Task: tune the biaxial strain in the (110) plane until TiVO4 (I-4m2) has a density of 4.083 g/cm³, within 0.008 g/cm³. All runs are PBEsol in Quantum ESPRESSO. The available settings are limited to -2, -1, 0, +1 and +2 %, and the answer must be sought among these.

Run 1 at 0 % gives 4.121 g/cm³. With the value too high and knowing that stretching a crystal usually lowers its density, we step over to +2 %. That run gives 4.046 g/cm³.

From a straight line through the two latest results, the target should be near +1.0 %. At +1 %, the closest option, the result is 4.083 g/cm³. That matches 4.083 g/cm³ within the tolerance. Search finished.